# Finding the strain along [0001] under uniaxial stress that gives AlGa2P3 (P3m1) its wanted density

At which strain along [0001] under uniaxial stress does the density of AlGa2P3 (P3m1) reach 3.563 g/cm³, within 0.004 g/cm³? Calculations with LDA in GPAW answer this. Only the settings -2, -1, 0, +1 and +2 % are available for a run, and the search stays within them.

At 0 %, the first calculation yields 3.575 g/cm³. The current result is too high. Since stretching a crystal usually lowers its density, the next run moves to +1 %, which gives 3.555 g/cm³. Neither 0 % nor +1 % reaches the target within the tolerance, although their results lie on either side of 3.563 g/cm³, and no setting exists between them. The search therefore reports +1 %, the closer of the two, with 3.555 g/cm³. Connecting the two results by a straight line gives about +0.6 % for the target.